Task: among 14 crystals that contain lanthanum, locate one whose formation energy lies within 0.10 eV/atom of -0.45 eV/atom. Each candidate gets its own PBEsol calculation in VASP 6.6.1.

The table lists the volume per atom of every candidate, taken from earlier calculations.

| candidate | structure | volume per atom (Å³) |
|---|---|---|
| La2TiVO6 | Fm-3m | 11.685 |
| LaPdSn | P-62m | 23.176 |
| LaScFe2O6 | R32 | 10.581 |
| LaIn3 | Cu3Au type | 26.047 |
| La4MnFe3Si4 | P-4m2 | 19.273 |
| LaGa2Co | Cmcm | 18.983 |
| LaNbPb2O6 | P4/mmm | 15.900 |
| LaFe2BiO6 | R3 | 11.311 |
| LiLaVAs2 | Pmmm | 19.043 |
| La2TiBiO6 | P4/mmm | 14.555 |
| La2LuScO6 | R3 | 15.933 |
| LaRu3Si2 | P6/mmm | 16.328 |
| La2LuAlO6 | Pm | 16.250 |
| La2CrO4 | I4/mmm | 12.921 |

Among crystals that contain lanthanum, a larger volume per atom mostly goes with a higher formation energy, according to earlier results. The search uses this to pick candidates.

La2CrO4 goes first, with a formation energy of -2.89 eV/atom.

Since the value is too low, we try LaPdSn, which has a larger volume per atom (23.176 Å³). Result: -0.97 eV/atom.

We fit a straight line to the last two results and find a volume per atom of about 25.953 Å³. Among the rest, LaIn3 (26.047 Å³) is nearest. It gives -0.53 eV/atom.

That settles it. This crystal is the one sought, found after three runs.